At which share of Au replaced by Ag does MgAu (CsCl type) have a density of 7.186 g/cm³? Tolerance 0.200 g/cm³. Runs use PBE+D4 in CP2K. The available settings are 0, 25, 50, 75 and 100 %. Nothing in between can be run.

Run 1, at 100 %, gives 6.028 g/cm³. The first run used the setting at one end of the range. Its value was too low. Only settings on one side are left, so 50 % is next. It gives 8.226 g/cm³. By a straight line through the last two points, the target lies at about 74 %. The run at 75 %, the closest setting available, gives 7.124 g/cm³. Close enough to 7.186 g/cm³. Search done after three runs.